At which pressure does the change in volume per atom of Sr2Al5Ga3 (P2) come to -3.38 %, within a tolerance of 0.20 %? Calculations with PBE+D3(BJ), carried out in CP2K, are used to answer this. Runs were possible at 1, 2, 3 and 4 GPa only, and the discussion below is confined to these settings.

The search begins at 3 GPa, where the result is -4.73 %. Because the value is too low and one run does not show which way to move, a second setting, 2 GPa, is tried. The result there is -3.26 %. This meets the target: at 2 GPa, the value is -3.26 %, after two runs in total.